# Searching among crystals that contain carbon for a given density of states near the Fermi level

With rev-vdW-DF2 in VASP, the density of states near the Fermi level of 11 crystals that contain carbon is calculated in turn to find one within 0.020 states/eV per atom of 0.199 states/eV per atom.

Known values of mean nearest-neighbour distance from earlier calculations:

```
candidate           mean nearest-neighbour distance (Å)
CdTe2C (R3m)                                       2.41
HfSi3SnC3 (R3m)                                    2.05
BeSnTeC (R3m)                                      2.11
TiSi3C4 (Pmm2)                                     1.74
Ti2Si3Sn2C3 (P3m1)                                 2.11
SiSnC2 (R3m)                                       1.82
NbSi3C4 (P3m1)                                     1.92
TaC (rock salt)                                    2.23
Si3Ge2PbC2 (R3m)                                   2.16
V2Si3Sn2C3 (P3m1)                                  2.09
Zr2Si3GeC4 (R3m)                                   2.01
```

Among crystals that contain carbon, a larger mean nearest-neighbour distance mostly goes with a higher density of states near the Fermi level, according to earlier results. The search uses this. Calculated first, CdTe2C gives 0.477 states/eV per atom. This is above the target. A candidate with a smaller mean nearest-neighbour distance should help, and Si3Ge2PbC2 has one, at 2.16 Å. Its result is 0.194 states/eV per atom. This crystal is the one looked for, found after two runs.